## Finding the biaxial strain in the (001) plane for a set volume per atom in Si4SnC5 (I-4m2)

Runs with GFN1-xTB in tblite determine the biaxial strain in the (001) plane at which Si4SnC5 (I-4m2) has a volume per atom of 11.456 Å³, within 0.020 Å³. Only the settings -1.5, -0.75, 0, +0.75 and +1.5 % are available for this search.

At 0 %, the first calculation gives 11.658 Å³. The current value is too high. It is known that stretching a crystal usually gives it more volume. This points the search to -1.5 %, and the run there gives 11.464 Å³. This result is close enough to 11.456 Å³, and the search ends after two runs.